Here is the search for a band gap of 1.258 eV, within 0.070 eV, among 9 crystals of space group P6_3/mmc. The band gap was calculated for one candidate at a time, with HSE06@PBE in GPAW. The structures had already been relaxed with rVV10 before any of these calculations. Here are the candidates with their mean atomic mass, which we already know:

| candidate | mean atomic mass (u) |
|---|---|
| WO2 | 72 |
| GaP | 50 |
| AlN | 20 |
| MoSe2 | 85 |
| BN | 12 |
| WS2 | 83 |
| MoS2 | 53 |
| GaN | 42 |
| WSe2 | 114 |

Among crystals of space group P6_3/mmc, a higher mean atomic mass usually goes with a smaller band gap, at least in earlier results. That steered which candidates I picked.

WS2 was calculated first and gave a band gap of 1.474 eV. With the result too high, I turned to MoSe2, which has a higher mean atomic mass (85 u), and obtained 1.269 eV. So this is the crystal in question, and the search ended after two runs.